For Cu5AuSn6 (C2/m), which biaxial strain in the (010) plane gives a volume per atom of 20.560 Å³, within 0.020 Å³? We answer this with calculations in UPET, using PET-OMat-S. Runs are possible at -3, -1.5, 0, +1.5 and +3 % and at no other settings.

We begin at +1.5 %, which gives 20.509 Å³. As things stand the result is too low. We know that stretching a crystal usually gives it more volume, and this points towards +3 %. That setting gives 20.595 Å³. The search ends without a setting that fits. Between +1.5 % and +3 %, which sit next to each other among the available settings, the results bracket 20.560 Å³ but both miss the tolerance. The nearer one is +3 %, giving 20.595 Å³, and a straight-line estimate places the target at about +2.4 %.